The aim is to find the biaxial strain in the (111) plane at which CsCaH3 (cubic perovskite) has a volume per atom of 18.1 Å³ to within 0.1 Å³. Each run is an LDA calculation in the unnamed code. Runs are restricted to -1, 0, +1 and +2 %, with no intermediate settings possible.

Starting from 0 % gives 17.8 Å³. The search moves to +1 %, because the value is too low and stretching a crystal usually gives it more volume. The result there is 18.1 Å³. This meets the target within the tolerance, which ends the search.